# The lattice parameter b of ZrHfN2 (C2/m) as a function of share of N replaced by C, with a search for a target value

The question is which share of N replaced by C brings the lattice parameter b of ZrHfN2 (C2/m) to 3.2328 Å within 0.0008 Å. I calculate this with PBE in the unnamed code. I could only run the calculations at 0, 6.25, 12.5 and 25 %.

The first run, at 6.25 %, gives 3.2350 Å.
That is too high, and from one run I cannot tell which way to go, so I make a second run at 0 %. It gives 3.2325 Å.
That is close enough to the target of 3.2328 Å, and the search ends here.